Using MACE-MPA-0 in MACE, I search for the biaxial strain in the (10-10) plane at which the mean nearest-neighbour distance of LuYAl2O6 (P-3m1) equals 1.949 Å, within 0.002 Å. I can only run the calculation at the following settings: -2, -1, 0, +1 and +2 %.

The first run, at 0 %, gives 1.940 Å.

My result is too low at this point. Since stretching a crystal usually moves its atoms apart, the next setting should be +1 %. It gives 1.944 Å.

From the last two runs, a straight line suggests about +2.3 %. I take +2 %, the nearest available setting, which gives 1.949 Å.

That meets the tolerance, and the search is complete.